Question: at which thickness of a film with (11-20) faces does the band gap of BeTe (wurtzite) reach 3.35 eV, within 0.05 eV? Calculations with PBE in GPAW answer it. The accessible settings are limited to 4, 8, 12 and 16 Å.

The search starts at 12 Å, which gives 3.47 eV. Too high. With one run the direction is unknown, so a second run is made at 8 Å. It gives 3.80 eV. That step went the wrong way. At 16 Å, on the other side, the result is 3.35 eV. This matches the target of 3.35 eV within the tolerance, so the search ends after three runs.